Among 9 crystals that contain gallium, I searched for one with a band gap of 3.72 eV, within 0.10 eV. The calculations used HSE06 in VASP, one candidate per run. The crystal structures had been relaxed beforehand with r2SCAN+rVV10, a different method from the one used here. For all candidates, the mean atomic mass is known beforehand:

| candidate | mean atomic mass (u) |
|---|---|
| GaBN2 (Pmm2) | 27.1 |
| Ga2BN3 (Amm2) | 32.0 |
| ScGaGe2Te5 (P3m1) | 99.8 |
| GaN (P-6m2) | 41.9 |
| GaIn7GeSe7 (P3m1) | 93.7 |
| Ga2PN (Amm2) | 46.1 |
| GaB2N3 (C2/m) | 22.2 |
| Ga4GeTe6S (P-3m1) | 95.8 |
| Ga5BN6 (P-62m) | 37.0 |

The choice was guided by earlier results for crystals that contain gallium. In those, a higher mean atomic mass mostly came with a smaller band gap.

The first candidate is ScGaGe2Te5. Its band gap comes out as 0.00 eV.

That is too low. So the next candidate has a lower mean atomic mass: GaBN2, at 27.1 u. It gives 3.68 eV.

That matches the target of 3.72 eV. The search ends with this crystal, after two runs.